Adjusting the pressure to bring LaHO (Fddd) to a target mean nearest-neighbour distance

At what pressure does the mean nearest-neighbour distance of LaHO (Fddd) reach 2.347 Å, within 0.005 Å? To be settled by r2SCAN+SOC calculations in the unnamed plane-wave code. Only 0, 3, 6, 9 and 12 GPa can be run, and nothing else is available.

Starting at 12 GPa gives 2.298 Å.

As the value is too low and pressure usually brings the atoms closer together, the search moves to 6 GPa. This gives 2.348 Å.

This is close enough to 2.347 Å, so the search ends here, after two runs.

The runs, interpolated, would give exactly 2.347 Å at about 6.12 GPa.